### Searching crystals that contain zirconium for a given formation energy

The task in this entry is to find, among 13 crystals that contain zirconium, one whose formation energy is -3.0417 eV/atom within 0.1000 eV/atom. Each candidate is calculated separately with SevenNet-l3i5 in SevenNet. Each candidate's mean atomic mass is given below. These values are known before the search starts.

```
candidate   structure  mean atomic mass (u)
Sr2ZrSnO6        I4/m                    48
ZrTi3O8            Cm                    30
Zr2HfCN2         P3m1                    67
Zr2GeO6        I4/mmm                    39
ZrNbC2           R-3m                    52
ZrAl6W           C2/m                    55
Zr2TaNb2N5       Imm2                    62
Zr3SiO8         P-43m                    36
Zr3N           P6_322                    72
Zr2TiSi       Heusler                    65
KLaZr2O6         Amm2                    46
Zr2Pb2Se5S       Amm2                   102
ZrTi2TaN4        C2/m                    53
```

Earlier results for crystals that contain zirconium show that those with a higher mean atomic mass mostly have a higher formation energy, and I use this to guide the choice.

Zr2HfCN2 comes first and gives -1.5198 eV/atom. That is too high, so I turn to a crystal with a lower mean atomic mass: Zr2GeO6, whose mean atomic mass is 39 u. It gives -2.4796 eV/atom. The value exceeds the target. Next comes ZrTi3O8, with a lower mean atomic mass of 30 u, and it gives -3.0974 eV/atom. With this result the crystal matches the target, and I stop.